Out of 11 crystals of space group P4/mmm, the search looks for one with a density of 10.9 g/cm³ ± 0.3 g/cm³. Each candidate is calculated in turn with r2SCAN in the unnamed code.

The following table gives the known mean atomic mass for all candidates.

\begin{tabular}{lr}
\hline
candidate & mean atomic mass (u) \\
\hline
ScInP2 & 55.4 \\
NbAlCu2 & 61.7 \\
ZrHf3N4 & 85.3 \\
Ti2ZnPd & 66.9 \\
TiAlIr2 & 114.8 \\
Cs2AuPCl6 & 70.6 \\
Ti2GaMo & 65.4 \\
Ti2CdSi & 59.1 \\
MgZr2IN3 & 53.7 \\
ZnPbSeS & 95.9 \\
Hf3GeO8 & 61.3 \\
\hline
\end{tabular}

In earlier results for crystals of space group P4/mmm, the density was mostly higher when the mean atomic mass was higher. This tendency is used to select among the candidates. Calculated first, Cs2AuPCl6 has a density of 4.2 g/cm³. Too low, so the search moves to a higher mean atomic mass. TiAlIr2, with 114.8 u, gives 13.4 g/cm³. A linear estimate from the last two results places the target near a mean atomic mass of 102.8 u. The closest remaining candidate is ZnPbSeS, at 95.9 u, which yields 6.8 g/cm³. The search closes here without a result. According to the results collected and the rule used to guide the search, a crystal meeting the aim would have a mean atomic mass from 95.9 u to 114.8 u, and no untried candidate lies in this range. The closest approach, 13.4 g/cm³, belongs to TiAlIr2.